The question is at which share of Ga replaced by Al the mean nearest-neighbour distance of GaN (wurtzite) reaches 1.909 Å, within 0.004 Å. Calculations with PBEsol in GPAW 26.7.0 are used to answer it. Only the settings 0, 16.7, 50, 83.3 and 100 % were available for the calculations.

A first calculation was made at 83.3 %. It gave 1.902 Å. As the value is too low and the direction is not yet known, a second point was calculated at 16.7 %. The result was 1.939 Å. Since the results at 16.7 % and 83.3 % bracket the target, 50 % was chosen next. The result was 1.912 Å. This result falls within the accepted tolerance around the target of 1.909 Å. No further setting was tested.